# Search among crystals that contain zirconium by longitudinal speed of sound

Which of 14 crystals that contain zirconium has a longitudinal speed of sound of 6.50 km/s, within 0.10 km/s? The longitudinal speed of sound is calculated for one candidate at a time with PET-OMat-S in UPET 0.3.1.

Known values of mean atomic mass for all candidates:

| candidate | mean atomic mass (u) |
|---|---|
| ZrHf4TiN6 (C2/m) | 78.1 |
| Zr4Al2CN (P-3m1) | 55.6 |
| ZrTi2CN2 (P3m1) | 37.8 |
| ZrTiVSi6 (P2) | 39.8 |
| ZrNb2MoN4 (P3m1) | 53.6 |
| ZrMnOsMo (I-4m2) | 108.1 |
| Zr2Ti2CN3 (R3m) | 41.5 |
| ZrHfV4H8 (I-4) | 34.4 |
| ZrHf3Al4N8 (P-3m1) | 52.9 |
| ZrMnCrOs (I-4m2) | 97.1 |
| ZrMn6Al3As3 (P-6m2) | 55.9 |
| ZrNb3C2 (Cm) | 65.7 |
| ZrNiSi4 (R-3m) | 43.7 |
| Zr2Ti2Si5Ge3 (C2) | 53.0 |

Earlier results for crystals that contain zirconium show that those with a higher mean atomic mass mostly have a lower longitudinal speed of sound. This guides the choice of candidates.

Starting with ZrMnCrOs, the calculation gives 4.75 km/s. Too low. Moving to a lower mean atomic mass, the next choice is ZrNb3C2 (65.7 u), which yields 6.04 km/s. From a linear estimate through the last two results, the target lies near a mean atomic mass of 54.5 u. The closest remaining candidate is ZrNb2MoN4, at 53.6 u, which gives 7.77 km/s. Next is ZrMn6Al3As3, with a mean atomic mass of 55.9 u, closest among the remaining candidates to the estimate of 62.5 u from a straight line through the last two results. It gives 6.35 km/s. For Zr4Al2CN, chosen for its lower mean atomic mass of 55.6 u after a result that was too low, the calculation gives 6.56 km/s. The target of 6.50 km/s is met within the tolerance by this crystal, and no further candidates are needed.